The question here is what pressure brings the volume per atom of TiAg (P4/nmm) to 16.6 Å³, within 0.1 Å³. Runs with PET-OMat-S in UPET are used to find it. Calculations exist at 0, 1.5, 3 and 6 GPa. Settings in between were not run.

Starting at 0 GPa, the calculation gives 17.5 Å³. Because pressure lowers the volume per atom, a value that is too high tells us which side to search next. The next setting is 1.5 GPa, with a result of 17.2 Å³. The direction was right, but the step was too short. The next run, at 3 GPa, gives 17.0 Å³. A linear estimate from the last two runs gives about 6.0 GPa. The next run is therefore at 6 GPa, the nearest available setting, and the result is 16.6 Å³. Since this falls within the tolerance, the search is complete.